# Search among crystals of space group Pmmm for a crystal with a specified band gap

Among 16 crystals of space group Pmmm, the aim was to find one with a band gap of 0.596 eV within 0.100 eV. The band gap was calculated for one candidate at a time with r2SCAN in VASP 6.6.1.

Earlier calculations had given the formation energy of every candidate. These values are collected in the following table.

```
candidate    formation energy (eV/atom)
TiAl2NiCu4                        -0.16
Pb4SeS3                           -0.67
YScAl2N4                          -1.43
Ge4Se3S                           -0.13
InNiCuPd                          -0.22
Ca3PbSe4                          -1.89
Mg3CdTe2Se2                       -0.98
Pb4TeSeS2                         -0.58
SrCaTiSnO6                        -2.93
TiSiO4                            -3.03
Si2GeSnO8                         -2.22
HfTi2NbSi4                        -0.45
Hg3Pb3Te5S                        -0.21
Mg2Co3Ni3C2                       -0.06
Zr3SiO8                           -3.15
V2SiGe                            -0.19
```

Earlier results for crystals of space group Pmmm showed that those with a higher formation energy mostly had a smaller band gap. This guided the choice of candidates.

For TiSiO4, the first crystal calculated, the result was 1.647 eV. Since the value exceeded the target, the next candidate had a higher formation energy. This was Ca3PbSe4 (-1.89 eV/atom), which gave 2.237 eV. For Ca3PbSe4, the value moved away from the target in spite of the rule of thumb. Other factors besides the formation energy evidently played a role, and further candidates were calculated. Since the value exceeded the target, the next candidate had a higher formation energy. This was InNiCuPd (-0.22 eV/atom), which gave 0.000 eV. A straight line through the last two results placed the target at a formation energy of about -0.66 eV/atom. Of the remaining candidates, Pb4SeS3 came closest (-0.67 eV/atom) and gave 0.632 eV. This matched the target of 0.596 eV within the tolerance, so this crystal was the one being looked for.